Using MACE 0.3.16 with MACE-MPA-0, we screen 10 crystals that contain molybdenum one by one for a Young's modulus of 269 GPa within 9 GPa. Previously calculated formation energies of the candidates are given below.

| candidate | structure | formation energy (eV/atom) |
|---|---|---|
| Ti5Mo2C3N4 | Cm | -1.14 |
| NiPtMo2 | P2/m | 0.01 |
| NbRu4Mo | C2/m | 0.13 |
| TiMoN2 | Pmm2 | -0.94 |
| RuMoSi4 | Cmme | -0.42 |
| NbMo3 | P2/m | -0.07 |
| Hf3MoSi4 | Pm | -0.65 |
| Ta2Mo2CN | I-4m2 | -0.39 |
| Nb3Mo4 | C2/m | -0.10 |
| WMoSi4 | I4_1/amd | -0.44 |

The choice is guided by earlier results for crystals that contain molybdenum: those with a higher formation energy mostly have a lower Young's modulus.

First, NbRu4Mo is calculated: 163 GPa. Since the value lies below the target, we turn to RuMoSi4, whose formation energy is lower at -0.42 eV/atom. It gives 273 GPa. This crystal is the one sought, and the search ends.